Candidates from a set of 11 films with (0001) faces are calculated one at a time with PBEsol in VASP, until one shows an ionisation energy of 6.8 eV within 0.2 eV. The structures come from a prior relaxation with PBE.

The table below lists the band gap of each candidate from earlier calculations.

```
candidate      crystal structure                    film  band gap (eV)
LiTaO3(0001)                 R-3                  19.3 Å           4.42
Rh2O3(0001)                 R-3c                   9.3 Å           0.40
Y2O3(0001)                  R-3c                  12.7 Å           2.38
LaCl3(0001)               P6_3/m                   8.8 Å           3.70
Li3Bi(0001)             P6_3/mmc                   8.5 Å           0.93
K3P(0001)               P6_3/mmc                  10.1 Å           0.26
Sn3N4(0001)               P6_3/m                   6.9 Å           0.24
Rh2S3(0001)                 R-3c                  10.6 Å           0.35
SnO2(0001)                P3_221                  10.6 Å           1.74
Al2O3(0001)                 R-3c                   6.6 Å           4.91
Ge5S4O6(0001)                  –  10 Å, S at the surface           1.11
```

For films with (0001) faces, earlier results link a larger band gap to a higher ionisation energy in most cases, which directs the search.

1. The search begins with K3P(0001), which yields 2.1 eV.
2. Since the result is too low, the next candidate has a larger band gap. For Al2O3(0001) (4.91 eV), we obtain 6.9 eV.

This crystal therefore matches the target of 6.8 eV, and the search stops after two runs.